The goal is the strain along [0001] under uniaxial stress that brings the minimum direct gap of InAlN2 (P3m1) to 1.048 eV, with a tolerance of 0.010 eV. The runs use WC in PySCF. All calculations use structures relaxed beforehand with PBEsol. The search is limited to the settings -1.5, -0.75, 0, +0.75 and +1.5 %.

We start at +0.75 % and obtain 0.928 eV.

The first result falls short of the target, but one point does not fix the direction. A run at 0 % gives 0.991 eV.

A linear estimate from the last two runs puts the target near −0.68 %. We run at −0.75 %, the closest available setting, and obtain 1.050 eV.

This value falls within the tolerance, and the search concludes.